### Finding a target bulk modulus among crystals of space group R-3m that contain phosphorus

One candidate at a time, the bulk modulus of 11 crystals of space group R-3m that contain phosphorus is calculated with PET-OMat-S in UPET 0.3.1 until one comes to 94.38 GPa, within 5.00 GPa. Previously calculated volume per atom for each candidate:

| candidate | volume per atom (Å³) |
|---|---|
| HgPSe2 | 22.16 |
| Fe2PI | 16.27 |
| AuPO2 | 13.37 |
| Cu6AsP3 | 15.99 |
| Zr2PN | 15.23 |
| Sn2PN | 17.93 |
| Hf2PN | 14.69 |
| GaP | 21.07 |
| GdTaP2Cl2 | 22.16 |
| Ga2AsP | 18.37 |
| Ti2PN | 12.45 |

In earlier results for crystals of space group R-3m that contain phosphorus, the bulk modulus is mostly lower when the volume per atom is larger. This is used to choose the next candidate.

1. For GaP, the first candidate, the bulk modulus comes out as 66.92 GPa.
2. This is too low, so the next candidate has a smaller volume per atom: Ga2AsP, with 18.37 Å³. It gives 77.49 GPa.
3. A linear estimate from the last two results gives a volume per atom of about 14.06 Å³. The closest remaining candidate is Hf2PN (14.69 Å³), which yields 185.29 GPa.
4. Linear estimate: volume per atom about 17.79 Å³. Nearest remaining candidate: Sn2PN, at 17.93 Å³. Result: 92.26 GPa.

This is the crystal that was looked for, after four runs.